To find the strain along [110] under uniaxial stress that gives BaIn2AgIr (I4mm) a uniaxial stress of -0.198 GPa (within 0.040 GPa), I ran VASP 6.6.1 with PBEsol at several settings. The calculations can only be done at -1, -0.5, +0.5 and +1 %, so those are the values to pick from.

I began with a run at +0.5 %. It came out at 0.188 GPa. So far the value is too high. Since more stretching needs more tensile stress, the next setting should be -1 %. It gives -0.405 GPa. A linear estimate from the last two runs puts the target near -0.48 %. I used -0.5 %, the closest setting available. The result was -0.197 GPa. This lies within the tolerance of the target. The search took three runs.